Target: a density of 5.464 g/cm³ for GaFe2O4 (Imma), within 0.010 g/cm³. Setting varied: biaxial strain in the (001) plane. Method: PBE in the unnamed code. The data set covers -2.4, -1.2, 0, +1.2 and +2.4 % and no other settings.

The search begins at 0 %, with a result of 5.438 g/cm³. Because stretching a crystal usually lowers its density, a value that is too low calls for a move to -1.2 %. The run with -1.2 % gives 5.492 g/cm³. No available setting works. -1.2 % gives a result on one side of 5.464 g/cm³ and 0 % on the other. They are neighbours. Both miss the tolerance. The nearest result is 5.438 g/cm³, from 0 %. Interpolating between the two gives about -0.6 %.